The task is to find the pressure that gives Sr2NbInO6 (Fm-3m) a minimum direct gap of 3.74 eV, to within 0.01 eV. The minimum direct gap is calculated with PBE in VASP. The settings open to calculation are 0, 1.5, 3 and 4.5 GPa.

A first calculation at 1.5 GPa gives 3.70 eV. The result lies below the target. A single run cannot reveal the trend, so the next run is at 0 GPa. The value there is 3.67 eV. A linear estimate from the last two runs puts the target near 3.5 GPa. We run at 3 GPa, the closest available setting, and obtain 3.73 eV. The result falls within the tolerance around the target. The search is complete after three runs.